**Mean nearest-neighbour distance of crystals of two elements: search for a set value**

Of 14 crystals of two elements, one with a mean nearest-neighbour distance of 2.40 Å, within 0.05 Å, is sought. Each candidate is calculated in turn with PET-MAD-S 1.6 in UPET. Known in advance, the mean atomic mass of every candidate:

| candidate | structure | mean atomic mass (u) |
|---|---|---|
| SiSn | Cm | 73 |
| TaAg | P4/nmm | 144 |
| Si3N4 | P6_3/m | 20 |
| PbCl2 | rutile | 93 |
| YN | NiAs type | 51 |
| SiGe | Ama2 | 50 |
| Ta3Nb | Fm-3m | 159 |
| NaSi | CsCl type | 26 |
| Mo5Ge3 | I4/mcm | 87 |
| Nb3Sn | Pm-3n | 99 |
| GaSi11 | Cm | 32 |
| RbCl | P6_3/mmc | 60 |
| Ag3Sn | P6_3/mmc | 111 |
| Al2O3 | C2/m | 20 |

Trend for crystals of two elements from earlier results: higher mean atomic mass, mostly larger mean nearest-neighbour distance. The candidates are chosen accordingly. Starting with Al2O3, the mean nearest-neighbour distance comes out as 1.79 Å. Since the last result is too low, the next candidate has a higher mean atomic mass: Mo5Ge3, at 87 u, giving 2.56 Å. A straight line through the last two results puts the target at a mean atomic mass of about 73 u. Nearest among those left: SiSn (73 u), which gives 2.49 Å. Estimate (straight line, last two results): mean atomic mass of 55 u. Remaining candidate closest to it: YN, 51 u. Result: 2.47 Å. The result exceeds the target. Next: SiGe, whose mean atomic mass is lower (50 u). Result: 2.38 Å. This crystal is the one sought, and the search ends.